The question here is at which volume per atom the band gap of HfO2 (fluorite) reaches 5.63 eV, within 0.02 eV. We answer it with HSE06 calculations in the unnamed code. The available settings for this search are 9.991, 10.317, 10.786, 10.969, 11.039, 11.152 and 11.295 Å³, so the answer has to be taken from these alone.

The first run, at 11.039 Å³, gives 5.34 eV. The first value is too low. A run at 10.969 Å³ is needed to establish the direction, and it gives 5.35 eV. The direction was right and the step too short. A run further on, at 10.786 Å³, gives 5.41 eV. Based on a linear estimate through the last two runs, the target should lie at about 10.115 Å³. At 9.991 Å³, the nearest available setting, the result is 5.63 eV. This is within the tolerance of the target, so the search ends here.